Among 13 crystals that contain gallium, we look for one whose band gap comes to 0.47 eV, with a tolerance of 0.10 eV. We compute the band gap candidate by candidate, using PBE in CP2K 2026.2. The calculations use crystal structures that we relax beforehand with LDA. For every candidate, the mean atomic mass is already known. The table shows these values.

```
candidate,mean atomic mass (u)
Hf3Ga3Mo2 (P6_3/mcm),117.1
Sc3GaN4 (Cmmm),32.6
Al2GaInO6 (P-3m1),33.5
LaGa2Ni (Cmmm),84.3
AlGaIn4N6 (P3m1),53.3
MnCrGa2 (Heusler),61.6
ZrHfGa (Ima2),113.1
Al2Ga3As2P3 (R3m),50.6
Ga3SbP2 (P3m1),65.5
GaInSbAs (R3m),95.3
GaAlP2 (P3m1),39.7
Sc3GaO6 (R3),30.1
ScAlGaInO6 (Cm),35.2
```

The choice follows a trend from earlier results. In crystals that contain gallium, the band gap is mostly smaller when the mean atomic mass is higher.

The search opens with Al2GaInO6, which gives 2.89 eV. To bring the result down, we look for a crystal with a higher mean atomic mass. LaGa2Ni, at 84.3 u, gives 0.00 eV. This is below the target, so we pick a crystal with a lower mean atomic mass next: Ga3SbP2, with a mean atomic mass of 65.5 u. It gives 0.00 eV. Because the result is too low, we move to a lower mean atomic mass and choose AlGaIn4N6 (53.3 u). Its result is 0.40 eV. The result for AlGaIn4N6, 0.40 eV, meets the target, and we stop after four runs.